Among 16 films that contain aluminium, a crystal with an electron affinity of 2.174 eV within 0.100 eV is sought. The electron affinity is obtained for one candidate after another from r2SCAN calculations in VASP. Prior to these calculations, all structures were relaxed with PBEsol. For each candidate, the band gap is already known from previous calculations and is listed below.

```
candidate            crystal structure                    film  band gap (eV)
Al2In3Sb4As(11-20)                 R3m                   6.7 Å            0.4
Al3AsP2(100)                         –  8 Å, As at the surface            1.6
Al2O3(100)                        C2/m                  22.9 Å            5.2
AlGaPN(11-20)                     P3m1                   8.7 Å            1.1
Al3In2AsP4(11-20)                  R3m                   6.0 Å            0.8
VAlC2(11-20)                       R3m                   9.8 Å            0.9
NbAlO4(100)                       C2/m                  11.6 Å            3.8
AlBN2(11-20)                         –  8 Å, Al at the surface            3.0
Al5As3P2(100)                     Imm2                   7.9 Å            1.6
AlGaInAs3(100)                    Imm2                   8.2 Å            1.2
Al5As4P(100)                       I-4                  17.8 Å            0.5
AlGaInSb3(010)                      Cm                  19.9 Å            0.8
Al2GaAs3(100)                    I-4m2                  10.0 Å            1.0
Sc2Al5Ga3N10(11-20)                  –  8 Å, Sc at the surface            2.7
Al2Ga3P5(11-20)                    R3m                   5.8 Å            0.7
AlInCu2O4(11-20)                  R-3m                   6.1 Å            0.6
```

Previous results for films that contain aluminium suggest that a larger band gap is mostly accompanied by a smaller electron affinity. The next candidate is chosen on this basis. A first calculation, for AlInCu2O4(11-20), gives 4.054 eV. To lower the result, the next crystal has a larger band gap: AlBN2(11-20), at 3.0 eV. Its calculation gives 2.236 eV. The search is therefore complete, with this crystal as the result after two runs.